Runs with PET-MAD-S 1.6+D3(BJ) in UPET determine at which biaxial strain in the (0001) plane the strain normal to the plane of AlGaO3 (R-3) comes to -0.67 %, within 0.09 %. Runs can be made at -1.6, -0.8, +0.8 and +1.6 % and at no other settings.

The first run, at -1.6 %, gives 0.99 %. The current value is too high, and a crystal that is stretched in a plane usually gets thinner across it. The search therefore moves to +0.8 %, which yields -0.48 %.

Continuing in the same direction, a run at +1.6 % gives -0.94 %. The target of -0.67 % lies between the results for +0.8 % and +1.6 %, which are neighbouring settings, yet neither result is within tolerance. The search ends without a match. The nearest result, -0.48 %, comes from +0.8 %. Linear interpolation places the target at about +1.13 %.

All runs so far, in chronological order:

| strain (%) | normal strain (%) |
|---|---|
| -1.6 | 0.99 |
| 0.8 | -0.48 |
| 1.6 | -0.94 |